I searched for the biaxial strain in the (0001) plane at which the mean nearest-neighbour distance of WMoS4 (P-3m1) comes to 2.391 Å, with a tolerance of 0.001 Å, running PBE+D3(BJ) in GPAW. Keep in mind that I can only compute at -3, -2, -1 and 0 %.

My first run was at -3 %, which gives 2.385 Å. The result so far is too low, and stretching a crystal usually moves its atoms apart. That points to -2 %, and the run there gave 2.391 Å. That meets the target within the tolerance, after two runs.